We look for a crystal among 14 films that contain oxygen whose electron affinity is 6.47 eV, within 0.10 eV. The electron affinity is calculated with LDA, using GPAW, for one candidate after the other. Note the two steps: the structures were relaxed with r2SCAN, and the properties were calculated afterwards with a different method. For each candidate we already have the band gap from previous calculations:

| candidate | crystal structure | film | band gap (eV) |
|---|---|---|---|
| GeSnO4(100) | P-42_1m | 9.2 Å | 1.47 |
| Ta2O5(001) | C2/c | 5.4 Å | 2.60 |
| ZnSn2O3(100) | C2/m | 13.3 Å | 1.64 |
| SnO2(001) | Fd-3m | 6.7 Å | 1.16 |
| SiGeO4(100) | P2_1 | 4.3 Å | 4.22 |
| TiO2(001) | P2_1/c | 10.0 Å | 2.60 |
| Li2SO4(100) | P2_1/c | 8.1 Å | 5.90 |
| Na3BiO4(010) | P2/c | 13.4 Å | 1.04 |
| SrSO3(010) | P2_1/m | 7.9 Å | 3.78 |
| YPO4(110) | I4_1/amd | 12.2 Å | 4.74 |
| MgO(11-20) | wurtzite | 6.6 Å | 3.02 |
| MgGeO2(001) | Pnma | 15.1 Å | 1.52 |
| BSbO4(100) | I-4 | 12.0 Å | 2.25 |
| MgSiO3(001) | C2/c | 4.9 Å | 3.38 |

Earlier results for films that contain oxygen show that those with a larger band gap mostly have a smaller electron affinity. We use this to guide the choice of the next candidate.

We begin with Ta2O5(001). Its electron affinity comes out as 5.22 eV.

The value falls short of the target, so we go to a smaller band gap. For GeSnO4(100) (band gap 1.47 eV), the result is 6.54 eV.

That is close enough to 6.47 eV, and the search among the crystals is complete.